### Dependence of the volume per atom of Zn6Ni5Au (Pmmm) on biaxial strain in the (100) plane, with a search for a set value

Calculations with PBEsol in VASP serve to establish the biaxial strain in the (100) plane at which Zn6Ni5Au (Pmmm) attains a volume per atom of 12.28 Å³, within 0.01 Å³. The available runs are restricted to the settings 0, +1, +2 and +3 %.

Starting at 0 %, the calculation returns 12.14 Å³. It is known that stretching a crystal usually gives it more volume. With the present value too low, the appropriate next setting is +1 %, and it gives 12.20 Å³. The last two results, joined by a straight line, reach the target at roughly +2.3 %. At +2 %, the nearest available setting, the result is 12.25 Å³. A straight line through the last two runs reaches the target at about +2.6 %. The nearest available setting is +3 %, which gives 12.28 Å³. This lies within the tolerance, and the search is complete after four runs.

Listed in chronological order, the runs were as follows.

```
strain (%)  volume per atom (Å³)
0                          12.14
1                          12.20
2                          12.25
3                          12.28
```